**Which of the crystals of space group P2_1/m reaches the wanted minimum direct gap**

Calculations with LDA in Quantum ESPRESSO 7.5 are used to find which of 8 crystals of space group P2_1/m has a minimum direct gap of 1.3 eV. Candidates are taken one by one, and a deviation of up to 0.1 eV is accepted. The crystal structures were relaxed beforehand with rev-vdW-DF2.

The known mean atomic masses of the candidates are listed below.

```
candidate  mean atomic mass (u)
GeSnS2                       64
Pb3SeO6                      80
Pb3TeO6                      85
HfPtSe4                     115
Pb3SO6                       75
MoO3                         36
GeSnSe2                      87
PdSeO3                       47
```

Previous results for crystals of space group P2_1/m suggest a link: a higher mean atomic mass mostly comes with a smaller minimum direct gap. The choice of candidates follows this.

GeSnS2 is calculated first. The result is 1.0 eV. The value lies below the target, so the next candidate needs a lower mean atomic mass. PdSeO3, with 47 u, gives 1.3 eV. This crystal is the one that was looked for, and the search ends after two runs.